Selection of a crystal by band gap from crystals that contain tin

This search looked for a band gap of 2.95 eV, within 0.10 eV, among 15 crystals that contain tin. The band gap was computed candidate by candidate with r2SCAN in VASP 6.6.1.

Earlier calculations had already given the mean nearest-neighbour distance for every candidate. These values are shown in the table.

\begin{tabular}{lrr}
\hline
candidate & structure & mean nearest-neighbour distance (Å) \\
\hline
Zr3HfSn4S16 & P2/m & 2.557 \\
Cs2SnPCl & P-6m2 & 3.139 \\
GeSnPbC & Pmm2 & 2.381 \\
SiSn3O8 & Cmmm & 1.906 \\
Ir5Sn7 & I4mm & 2.639 \\
Cu2PdSn & F-43m & 2.683 \\
La10Sn6ICl & P-31m & 3.275 \\
SiSn & wurtzite & 2.600 \\
SnO2 & P3\_121 & 1.950 \\
CdCu2SnTeSe3 & Ama2 & 2.494 \\
Sr2SnS4 & Ama2 & 2.547 \\
SrCaSn2Se6 & P4/mmm & 2.834 \\
Si3Ge5Sn2 & Imm2 & 2.448 \\
Ba2CeSnO6 & P4/mmm & 2.281 \\
Si2GeSnO8 & C2/m & 1.819 \\
\hline
\end{tabular}

The search drew on earlier results for crystals that contain tin, in which a larger mean nearest-neighbour distance mostly coincided with a smaller band gap.

First, La10Sn6ICl was calculated. Its band gap came out as 0.00 eV.

Since the value fell short of the target, GeSnPbC was chosen for its smaller mean nearest-neighbour distance of 2.381 Å. Its result was 0.00 eV.

Too low. A smaller mean nearest-neighbour distance was sought, and Si2GeSnO8, at 1.819 Å, gave 3.45 eV.

A straight line through the last two results put the target at a mean nearest-neighbour distance of about 1.900 Å. Of the remaining candidates, SiSn3O8 came nearest (1.906 Å) and gave 2.07 eV.

The search ended without a match. Based on the results so far and the rule that guided the search, the wanted crystal was expected to have a mean nearest-neighbour distance between 1.819 Å and 1.906 Å, but no untried candidate fell in that range. The closest result was that of Si2GeSnO8, at 3.45 eV.